Here, 12 crystals of space group Pm are candidates, and the task is to find one whose minimum optical phonon frequency is 24.4 cm⁻¹, within 5.0 cm⁻¹. Minimum optical phonon frequency is calculated for each in turn with PBEsol in VASP 6.6.1. For the candidates, earlier calculations provide the bulk modulus listed here.

```
candidate,bulk modulus (GPa)
SiGeSn2O8,219.71
CsRbGe2I6,8.50
Al3InN4,182.25
Al5B3N8,241.63
Al3InP4,81.33
Si4GeSnN8,198.89
Al4AsP3,83.07
Al3GaAs2P2,78.37
Cd3HgSeS3,58.47
Al3InAs4,67.70
MgBe3O4,181.78
Na2Sb2TeSe3,36.84
```

In earlier results for crystals of space group Pm, crystals with a higher bulk modulus mostly show a higher minimum optical phonon frequency, and the candidates are chosen accordingly.

First, Al3InAs4 is calculated, giving 44.5 cm⁻¹.

Too high. Next comes Cd3HgSeS3, whose bulk modulus is lower at 58.47 GPa, and it gives 23.5 cm⁻¹.

The search is complete, since this crystal's result is within the tolerance.